For Zr3Fe4Sb2 (P-62m), the volume per atom depends on the pressure. The search seeks a volume per atom of 15.7 Å³, within 0.1 Å³. The calculations use GPAW with PBEsol. The possible settings are 0, 1.5, 3, 4.5 and 6 GPa. Values between them were not calculated.

The search starts at 3 GPa. This gives 16.0 Å³. The last result was too high. In general, pressure lowers the volume per atom. This led to 6 GPa as the next setting, with a result of 15.7 Å³. This is close enough to the target. The search took two runs in all.